From a set of 10 crystals of space group Fm-3m, a crystal with a heat capacity at 300 K of 24.6 J/(K·mol of atoms) is sought, with a tolerance of 0.1 J/(K·mol of atoms). The heat capacity at 300 K is computed for one candidate at a time using PET-OMAD-S in UPET.

The table below lists the previously calculated mean nearest-neighbour distance for each of the candidates.

```
candidate  mean nearest-neighbour distance (Å)
Ba2ZnWO6                                  2.14
Cr3W                                      2.52
Nb3Mo                                     2.80
CrMo3                                     2.65
Nb3V                                      2.77
Mg2FeH6                                   1.70
Ta3Nb                                     2.84
ZnPt6Sn                                   2.78
WMo3                                      2.72
Rb2NaRhF6                                 2.21
```

Previous calculations on crystals of space group Fm-3m show a tendency for the heat capacity at 300 K to be higher when the mean nearest-neighbour distance is larger. This tendency informs the choice of the next candidate.

Cr3W is taken as the first candidate. The calculated heat capacity at 300 K is 22.8 J/(K·mol of atoms).

The value lies below the target. The search therefore moves to WMo3, whose mean nearest-neighbour distance of 2.72 Å is larger, and obtains 23.5 J/(K·mol of atoms).

This is too low, so a crystal with a larger mean nearest-neighbour distance is chosen next: Ta3Nb, with a mean nearest-neighbour distance of 2.84 Å. It gives 24.6 J/(K·mol of atoms).

With this result the search is complete after three runs. The crystal matches 24.6 J/(K·mol of atoms) within the tolerance.